## A step-by-step search among arsenic-doped crystals for a target change in volume per atom

Here is our question. Which of 13 arsenic-doped crystals has a change in volume per atom of 1.224 %, within 0.200 %? We calculate the change in volume per atom for one candidate at a time, using MACE-MPA-0 in MACE 0.3.16.

Here is a table of the distance to the site's neighbours for all candidates. The values come from earlier calculations.

```
candidate	crystal structure	defect	mean distance to neighbours (Å)
Ti2CN	I4_1/amd	As-doped, cell of 32 atoms	2.3463
Sc3InN2	P6_3/mmc	As-doped, cell of 36 atoms	2.5614
CuBiSeO	P4/nmm	As-doped, cell of 32 atoms	2.4139
Ti3GeC2	P6_3/mmc	As-doped, cell of 48 atoms	2.9227
YSb	rock salt	As-doped, cell of 32 atoms	3.0008
Al6Ge5	R-3c	As-doped, cell of 66 atoms	2.6667
Ni2Pd2SiGe3	Pm	As-doped, cell of 32 atoms	2.6002
NiGe	Pnma	As-doped, cell of 32 atoms	2.4289
YSi2	I4_1/amd	As-doped, cell of 30 atoms	2.4410
Ti	hcp	As-doped, cell of 36 atoms	2.8710
MgZn2S3	P3m1	As-doped, cell of 48 atoms	2.4809
ZrSe2	P2_1/c	As-doped, cell of 24 atoms	2.7998
MgSiN2	Pna2_1	As-doped, cell of 32 atoms	2.2102
```

Earlier results for arsenic-doped crystals show a trend. Those with a larger distance to the site's neighbours mostly have a smaller change in volume per atom. We use this to guide our choice.

Let us begin with As-doped Ti2CN. Its change in volume per atom is 4.491 %. The result is above what we want. We turn to As-doped Al6Ge5, which has a larger distance to the site's neighbours of 2.6667 Å. Its calculation gives -0.054 %. A straight line through the last two results puts the target at a distance to the site's neighbours of about 2.5766 Å. Of the remaining candidates, As-doped Sc3InN2 comes nearest (2.5614 Å), and it gives 3.568 %. By a straight line through the last two points, the target lies near 2.6295 Å in distance to the site's neighbours. As-doped Ni2Pd2SiGe3 (2.6002 Å) is nearest and gives 1.113 %. Here we have found the crystal we were looking for. No more candidates need checking.